We search 11 chlorine-doped crystals for a substitution energy of 2.3 eV, allowing 0.1 eV either way. One candidate at a time, the substitution energy is calculated with PBE in VASP. From earlier calculations, we already know the distance to the site's neighbours of each candidate. The table below lists these values.

```
candidate,crystal structure,defect,mean distance to neighbours (Å)
Se,Pbam,"Cl-doped, cell of 32 atoms",2.60
TlAgSe,Pnma,"Cl-doped, cell of 24 atoms",3.06
CoNiO2,R-3m,"Cl-doped, cell of 28 atoms",2.35
MgHgS2,R3m,"Cl-doped, cell of 28 atoms",2.87
Zr2CN,P-3m1,"Cl-doped, cell of 36 atoms",2.57
ZnGeSeC,R3m,"Cl-doped, cell of 28 atoms",2.53
ZrSO,P2_13,"Cl-doped, cell of 24 atoms",2.95
Pd3PtTe4Se4,P3m1,"Cl-doped, cell of 36 atoms",2.72
HfSnO4,Cmmm,"Cl-doped, cell of 24 atoms",2.53
TiNb2C3,Immm,"Cl-doped, cell of 30 atoms",2.49
TiTaC2,R-3m,"Cl-doped, cell of 28 atoms",2.47
```

We can use what earlier results tell us about chlorine-doped crystals. In these, the ones with a larger distance to the site's neighbours mostly have a lower substitution energy, and this steers the search.

The first candidate is Cl-doped Se, and its substitution energy comes out at -0.1 eV. Too low. The next candidate should have a smaller distance to the site's neighbours, so we pick Cl-doped CoNiO2, with 2.35 Å, and get 2.3 eV. That makes this crystal the one we wanted, and the search is done.